The search covers 10 crystals that contain aluminium, looking for a volume per atom of 20.69 Å³ within 0.50 Å³. I calculated the volume per atom for one candidate at a time, with revPBE+D3 in GPAW.

Before starting, we already had the mean atomic mass for all candidates, given in the following table.

<table>
<tr><th>candidate</th><th>mean atomic mass (u)</th></tr>
<tr><td>AlAs (wurtzite)</td><td>50.95</td></tr>
<tr><td>GaAlN2 (Pmc2_1)</td><td>31.18</td></tr>
<tr><td>Al3BP4 (P-43m)</td><td>26.96</td></tr>
<tr><td>GaAlAs2 (Pmc2_1)</td><td>61.64</td></tr>
<tr><td>AlBP2 (P-4m2)</td><td>24.93</td></tr>
<tr><td>AlB3P4 (P-43m)</td><td>22.91</td></tr>
<tr><td>AlP (zinc blende)</td><td>28.98</td></tr>
<tr><td>AlInAsP (R3m)</td><td>61.92</td></tr>
<tr><td>GaAlP2 (Pmc2_1)</td><td>39.66</td></tr>
<tr><td>AlN (wurtzite)</td><td>20.49</td></tr>
</table>

The choice is guided by earlier results for crystals that contain aluminium: in those, a higher mean atomic mass mostly came with a larger volume per atom.

1. Starting with AlBP2, the calculated volume per atom is 15.85 Å³.
2. Since the value falls short, the next candidate is GaAlP2, whose mean atomic mass of 39.66 u is higher. The result is 20.75 Å³.

This crystal is the answer, since its result is within the tolerance of the target.